Calculations with MACE-MPA-0, performed in MACE, are used to locate the pressure at which GeO2 (rutile) has a mean nearest-neighbour distance of 1.881 Å, within 0.001 Å. Calculations are available only at the following settings: 0, 3, 6, 9 and 12 GPa.

The search begins at 0 GPa, where the result is 1.899 Å. It is well established that pressure usually brings the atoms closer together. As the current result was too high, the setting 3 GPa was the sensible next choice, and it returned 1.894 Å. Drawing a straight line through the last two points places the target near 10.8 GPa. The run is made at 12 GPa, the nearest possible setting, and returns 1.878 Å. A straight line through the previous two results meets the target at approximately 10.3 GPa. Running at the nearest available setting, 9 GPa, gives 1.883 Å. The target of 1.881 Å lies between the results for 9 GPa and 12 GPa, two settings that sit next to each other, and both fall outside the tolerance. The better of them is 9 GPa, with 1.883 Å. Were a setting between them available, linear interpolation indicates it would lie near 10.2 GPa.